We want to find the pressure at which In4As3P (R3m) has a density of 5.39 g/cm³, to within 0.02 g/cm³. The calculations are done with GFN1-xTB in tblite. The runs can only be carried out at the following settings: 0, 1, 2 and 4 GPa.

Run 1 is made at 0 GPa. Result: 5.36 g/cm³. Known from physics: pressure raises the density. With the current value too low, the search moves to 1 GPa and obtains 5.45 g/cm³. No available setting meets the tolerance. The target of 5.39 g/cm³ falls between the results for the neighbouring settings 0 GPa and 1 GPa, yet both miss it by too much. Closest is 0 GPa, which gave 5.36 g/cm³. Interpolating linearly between the two results, the target would be reached at about 0.3 GPa.